### Screening of crystals that contain boron by effective hole mass

Among 12 crystals that contain boron, the one with an effective hole mass of 1.235 mₑ, within 0.040 mₑ, is sought. The effective hole mass is calculated with AM05 in SIESTA 5.4.2 for one candidate at a time.

For each candidate, the minimum direct gap obtained in earlier calculations is shown below.

```
candidate    structure  minimum direct gap (eV)
B4PN3            P-43m                    1.476
Ga2BN3              R3                    2.611
Al2In3BP6           Cm                    0.578
LuBO3             R-3c                    5.383
RbZn2BCl2O3        R32                    4.524
InBN2              R3m                    0.888
AlBN2             P3m1                    5.146
GaBSbP            P3m1                    0.953
GaBN2            P-4m2                    3.587
BN            wurtzite                    8.314
Al2GaBN4         I-42m                    2.994
AlBP2            P-4m2                    0.502
```

For crystals that contain boron, it is known from earlier results that a larger minimum direct gap is mostly accompanied by a larger effective hole mass. This trend is used to select the next candidate. The first candidate is GaBN2, for which an effective hole mass of 0.552 mₑ is obtained. The last result falls short of the target. A candidate with a larger minimum direct gap is therefore calculated: LuBO3 (5.383 eV), which yields 1.242 mₑ. This is within the tolerance around the target of 1.235 mₑ, so this crystal is the one sought. The search is ended after two runs.